**Search of crystals that contain palladium for a wanted density of states near the Fermi level**

Which of these 9 crystals that contain palladium has a density of states near the Fermi level of 0.933 states/eV per atom, give or take 0.030 states/eV per atom? One candidate at a time, WC+SOC calculations in FLEUR answer that. Structures came from an earlier relaxation with PBEsol. Already known for every crystal is the mean atomic mass, given in the table below.

```
candidate           mean atomic mass (u)
PdTe2 (CdI2 type)                 120.54
BaPd5 (P6/mmm)                    111.57
PdSi (Pmmn)                        67.25
CaPd5 (P6/mmm)                     95.36
SrPd5 (P6/mmm)                    103.29
NiPd2Si6 (Immm)                    48.89
CoPdSi4 (P4/mmm)                   46.28
Cu3Pd (Cu3Au type)                 74.26
LiPd (WC type)                     56.68
```

Among crystals that contain palladium, a higher mean atomic mass mostly goes with a higher density of states near the Fermi level, at least in earlier results. That is a useful guide here.

The first candidate is NiPd2Si6, and its density of states near the Fermi level comes out as 0.294 states/eV per atom. The value falls short, so the choice falls on BaPd5, which has a higher mean atomic mass of 111.57 u. It gives 0.943 states/eV per atom. This crystal matches 0.933 states/eV per atom within tolerance, which ends the search.